**The lattice parameter a of Ga4As3N (I-42m) as a function of share of Ga replaced by Al**

We want to find the share of Ga replaced by Al at which Ga4As3N (I-42m) has a lattice parameter a of 5.4661 Å, to within 0.0080 Å. The calculations use GFN1-xTB in tblite. Only the settings 0, 25, 50, 75 and 100 % can actually be computed here.

At 75 %, the first result is 5.3880 Å. That is too low, and one run cannot tell us which way to go, so we try 50 % next. It gives 5.4234 Å. A straight line through the last two runs reaches the target at about 20 %. The nearest available setting is 25 %, and it gives 5.4686 Å. This lands close enough to 5.4661 Å, and we stop.

The table below lists all the runs described above, in the order they were made.

| share replaced (%) | a (Å) |
|---|---|
| 75 | 5.3880 |
| 50 | 5.4234 |
| 25 | 5.4686 |